Using LDA in SIESTA, we calculate the formation energy of 9 crystals of four elements one at a time until one lies within 0.09 eV/atom of -1.30 eV/atom.

For each candidate the volume per atom is already known from previous calculations, as shown below.

| candidate | volume per atom (Å³) |
|---|---|
| LiAlC2O6 (R-3) | 8.3 |
| HfTiMo2N2 (Pm) | 12.3 |
| NbW2CN2 (Cm) | 10.2 |
| ReMo2SeS5 (Cm) | 17.1 |
| V4Ge3Sn2C3 (P3m1) | 16.0 |
| NiPtSiGe (Pmn2_1) | 13.9 |
| GeSnSe2O2 (Cmmm) | 17.2 |
| ZnSnAsP (I2_12_12_1) | 23.4 |
| NbWMo2O8 (P1) | 11.0 |

Among crystals of four elements, a larger volume per atom has mostly gone with a higher formation energy in earlier results. The search uses this to choose candidates.

Starting with ZnSnAsP, we get -0.10 eV/atom.

We need a lower value and therefore a smaller volume per atom. The next candidate, GeSnSe2O2 (17.2 Å³), yields -0.76 eV/atom.

A straight line through the last two results puts the target at a volume per atom of about 12.1 Å³. Of those left, HfTiMo2N2 comes nearest (12.3 Å³), and it gives -1.32 eV/atom.

This is the crystal the search was looking for.